Among 11 crystals that contain tungsten, one with a maximum zone-centre phonon frequency without LO shift of 263 cm⁻¹, within 20 cm⁻¹, was sought by calculating candidates in sequence with VASP 6.6.1 and PBEsol. For each candidate, the mean nearest-neighbour distance was already available from earlier calculations. These values are as follows.

| candidate | mean nearest-neighbour distance (Å) |
|---|---|
| ZrWN (P4/nmm) | 2.19 |
| MnW2Si (Heusler) | 2.61 |
| W3MoO12 (Pmm2) | 1.83 |
| ZrW2 (cubic Laves) | 2.84 |
| Ru2WMo (P4/mmm) | 2.72 |
| NbWMo2 (Heusler) | 2.74 |
| WMoGe (P3m1) | 2.68 |
| WMo (CsCl type) | 2.72 |
| WSiC2 (R3m) | 1.93 |
| TaNbW2O8 (Cmm2) | 1.99 |
| HfW3C2 (P6_3/mmc) | 2.27 |

For crystals that contain tungsten, earlier results indicate that the maximum zone-centre phonon frequency without LO shift is mostly lower where the mean nearest-neighbour distance is larger. I chose the candidates accordingly.

1. A first calculation for HfW3C2 gave 704 cm⁻¹.
2. As the result was above the target, the next candidate needed a larger mean nearest-neighbour distance. ZrW2, with 2.84 Å, gave 267 cm⁻¹.

That places the crystal within the tolerance, and the search among the candidates ended there.